# Locating a crystal with a specified band gap among crystals of four elements

The aim is to find, among 9 crystals of four elements, one with a band gap of 2.05 eV within 0.08 eV. Candidates are calculated one by one using PBE in CP2K. The crystal structures were relaxed beforehand with PBEsol.

The table below gives the known mean atomic mass of every candidate.

```
candidate    structure  mean atomic mass (u)
ZrTi2SnO8        P-4m2                    36
K3TaSb2O9         Cmmm                    46
Hf2NbGeO8         Amm2                    54
Na2VNO6            R32                    21
Zn10Te3SeS6         P1                    65
Hf2CoRu3Si4       C222                    83
Ba2CaTa3O9      P4/mmm                    67
SrCaTi2O6         Cmcm                    32
Al2In3SbP4          Cm                    64
```

The choice of candidate is guided by earlier results for crystals of four elements: in these, the mean atomic mass and band gap mostly move in opposite directions, so a higher mean atomic mass points to a smaller band gap.

The search starts with Al2In3SbP4. Its band gap comes out at 0.39 eV. Too low. The next choice is SrCaTi2O6, whose mean atomic mass of 32 u is lower, and it yields 2.10 eV. With this result inside the tolerance, the crystal sought has been found.